The aim here is to find at which biaxial strain in the (001) plane the density of MgSn5O6 (P4mm) comes to 5.577 g/cm³, within 0.010 g/cm³. I answer this with SevenNet-0+D3(BJ) calculations in SevenNet 0.13.0. Calculations can be carried out only at the following settings: -0.8, 0, +0.8 and +1.6 %.

I started the search at -0.8 %, which gave 5.732 g/cm³. It is known that stretching a crystal usually lowers its density. As my value so far was too high, I moved to 0 %, where the calculation gave 5.651 g/cm³. A linear estimate from the last two runs places the target near +0.73 %. I therefore ran at +0.8 %, the closest setting available, and obtained 5.582 g/cm³. With this value inside the tolerance, I stopped the search after three runs in total.